### Selection of a crystal from crystals that contain caesium by its band gap

The aim is to find which of 9 crystals that contain caesium has a band gap of 5.944 eV within 0.200 eV. Calculations with HSE06@PBE in GPAW treat the candidates one after the other. The geometries stem from an earlier relaxation at the PBEsol level.

For every candidate, the mean atomic mass is already known and appears in the table below.

```json
[
  {"candidate": "Cs2NaCl3 (P-3m1)", "mean atomic mass (u)": 65.9},
  {"candidate": "CsInBrCl (P4mm)", "mean atomic mass (u)": 90.8},
  {"candidate": "CsAlO2 (Fd-3m)", "mean atomic mass (u)": 48.0},
  {"candidate": "Cs2PbSe3 (C2/m)", "mean atomic mass (u)": 118.3},
  {"candidate": "CsKAgSbCl6 (P4/nmm)", "mean atomic mass (u)": 61.4},
  {"candidate": "Cs2SnPbBr5Cl (Amm2)", "mean atomic mass (u)": 102.7},
  {"candidate": "Cs2NaTaS4 (Fddd)", "mean atomic mass (u)": 74.8},
  {"candidate": "Cs3LiBr4 (Pm-3m)", "mean atomic mass (u)": 90.7},
  {"candidate": "CsKHfF6 (P3m1)", "mean atomic mass (u)": 51.6}
]
```

The choice of candidates follows a trend seen in earlier results for crystals that contain caesium. In these, a higher mean atomic mass usually comes with a smaller band gap.

We start with Cs3LiBr4 and obtain a band gap of 4.555 eV.

Since the result is too low, the next candidate has a lower mean atomic mass. Cs2NaCl3 (65.9 u) gives 6.051 eV.

This crystal is therefore the one we look for, and the search ends.